Finding the biaxial strain in the (0001) plane at which PtS2 (CdI2 type) reaches a target volume per atom

Here the biaxial strain in the (0001) plane is varied until the calculated volume per atom of PtS2 (CdI2 type) lies within 0.01 Å³ of 17.30 Å³. All runs use PBE+D3(BJ) in GPAW 26.7.0. The available settings are -1, 0, +1 and +2 %, and runs at any other setting are not possible.

The initial run is made at 0 % and returns 17.22 Å³.

The value obtained so far is too low. Because stretching a crystal usually gives it more volume, the search moves to +1 %, which gives 17.30 Å³.

This result lies within the tolerance around the target of 17.30 Å³, so the search stops here after two runs.